Among 10 crystals that contain silicon, I searched for one with a band gap of 0.41 eV, within 0.10 eV. The calculations used LDA in GPAW 26.7.0, one candidate per run. The crystal structures had been relaxed beforehand with PBEsol, a different method from the one used here. Each candidate's mean atomic mass is already available. I list them below.

\begin{tabular}{lrr}
\hline
candidate & structure & mean atomic mass (u) \\
\hline
WMoSi4 & Cmmm & 65 \\
RuSi & P2\_13 & 65 \\
Ba4Si7Ge & C2 & 68 \\
TaW2MoSi6Ge2 & I4mm & 80 \\
SiCO4 & I4\_1md & 17 \\
SiGe2SnO8 & P3m1 & 35 \\
HfPtSiP & P4/nmm & 108 \\
Zn2SiO4 & I-42d & 32 \\
Os4Si3Ge & R3 & 115 \\
Si5Ge & P3m1 & 36 \\
\hline
\end{tabular}

Earlier results for crystals that contain silicon show that those with a higher mean atomic mass mostly have a smaller band gap. I used that to choose among the candidates.

1. WMoSi4 came first. Its band gap is 0.00 eV.
2. This falls short. Si5Ge has a lower mean atomic mass, 36 u, so I tried it next. It gives 0.44 eV.

That matches the target of 0.41 eV. The search ends with this crystal, after two runs.